Screening crystals with the rock-salt structure by density

Among 10 crystals with the rock-salt structure, the target is a density of 9.24 g/cm³ to within 0.40 g/cm³. Calculations use vdW-DF-cx in VASP 6.6.1 and treat one candidate at a time.

Already available is the mean atomic mass of every candidate, as shown below.

| candidate | mean atomic mass (u) |
|---|---|
| AlCl | 31.22 |
| PtRh | 149.00 |
| KCl | 37.27 |
| ZrS | 61.64 |
| PbS | 119.63 |
| FeO | 35.92 |
| BaS | 84.70 |
| NiO | 37.35 |
| YSb | 105.33 |
| HfC | 95.25 |

For crystals with the rock-salt structure, earlier results indicate that the density is mostly higher where the mean atomic mass is higher. The choice of candidates follows this trend.

The search begins with AlCl, which gives 1.92 g/cm³. That is too low, so a crystal with a higher mean atomic mass comes next: YSb, with a mean atomic mass of 105.33 u. It gives 6.06 g/cm³. Too low. Next is PtRh, whose mean atomic mass is higher at 149.00 u. Result: 14.86 g/cm³. Linear estimate from the last two results: a mean atomic mass of about 121.11 u. Nearest remaining candidate: PbS (119.63 u). Result: 7.67 g/cm³. Based on the results so far and the search rule, the wanted crystal should have a mean atomic mass between 119.63 u and 149.00 u. None of the untried candidates lies in this range. The closest result was that of PbS, at 7.67 g/cm³.